Our task is to find the biaxial strain in the (0001) plane for which the mean nearest-neighbour distance of WMoN2 (P3m1) comes to 2.174 Å, allowing a deviation of 0.001 Å. The calculations are done with r2SCAN in VASP 6.6.1. Runs were not possible at arbitrary settings. We could use 0, +1, +2 and +3 % and no others.

At 0 %, the starting point, the calculation yields 2.159 Å. The result so far is too low. Since stretching a crystal usually moves its atoms apart, the next setting should lie on the side that corrects this, so we ran +1 %, which gave 2.166 Å. The last two runs define a straight line, and it meets the target at about +2.1 %. Since +2 % is the nearest setting we can use, we run there and find 2.174 Å. At +2 % we get 2.174 Å, close enough to 2.174 Å, so the search ends after three runs.